# Screening of crystals of space group I-4m2 by longitudinal speed of sound

Target for this search: a longitudinal speed of sound of 5.6 km/s, within 0.2 km/s, among 12 crystals of space group I-4m2. The candidates are calculated one by one with MACE-MPA-0 in MACE. The mean nearest-neighbour distance of each candidate is known from earlier calculations and is listed below.

\begin{tabular}{lr}
\hline
candidate & mean nearest-neighbour distance (Å) \\
\hline
ScTaSi2O8 & 1.718 \\
Ga2CuPS2 & 2.336 \\
ZrNbSi2O8 & 1.726 \\
TiMnN & 2.017 \\
Si3GeC2 & 1.995 \\
YScIn2N4 & 2.289 \\
Si5GeC4 & 1.951 \\
In5Sb2As3 & 2.742 \\
MgScSe2I & 2.693 \\
ZrHfSiGeO8 & 1.776 \\
Ca2CrMoO8 & 1.845 \\
ZrNiPtSi2 & 2.453 \\
\hline
\end{tabular}

Earlier results for crystals of space group I-4m2 show that those with a larger mean nearest-neighbour distance mostly have a lower longitudinal speed of sound. This trend guides the choice of candidates here.

For ZrHfSiGeO8, the first candidate, the calculation gave 7.2 km/s.

The result exceeds the target. The next candidate is therefore TiMnN, whose mean nearest-neighbour distance is larger at 2.017 Å. Its result was 6.0 km/s.

As the value is too high, the search moved to a larger mean nearest-neighbour distance, choosing YScIn2N4 (2.289 Å). The calculation gave 6.6 km/s.

The rule of thumb did not hold for YScIn2N4, whose result lies further from the target. The mean nearest-neighbour distance alone is not decisive, so the search proceeds. As the value is too high, the search moved to a larger mean nearest-neighbour distance, choosing ZrNiPtSi2 (2.453 Å). The calculation gave 5.6 km/s.

This identifies the crystal in question, and no further candidates were examined.